### Finding a crystal with a chosen Young's modulus among crystals that contain cadmium

We look for a crystal among 8 crystals that contain cadmium whose Young's modulus is 40.2 GPa, to within 2.0 GPa. Each candidate is calculated in turn with r2SCAN, using VASP.

The table below gives the volume per atom of the candidates, as obtained in earlier calculations.

| candidate | structure | volume per atom (Å³) |
|---|---|---|
| AlCdCuHgSe4 | I-4 | 25.13 |
| HgCdSe2 | P-4m2 | 29.29 |
| MgCd | Pmma | 20.83 |
| Cd4Te3Se | Amm2 | 33.61 |
| MgCd2Te3 | P6_3mc | 34.77 |
| RbCdBr3 | cubic perovskite | 33.44 |
| AlGa2Cd3As3Se3 | Cm | 25.48 |
| AlCdAsSe | R3m | 25.41 |

For crystals that contain cadmium, previous results indicate that the Young's modulus is mostly lower where the volume per atom is larger. This trend is used to choose candidates.

The first candidate is AlCdCuHgSe4, and its Young's modulus comes out as 57.0 GPa. That is above the target, so we choose HgCdSe2, whose volume per atom of 29.29 Å³ is larger. It gives 39.3 GPa. Since this is within the tolerance of the target, no further crystals need to be examined.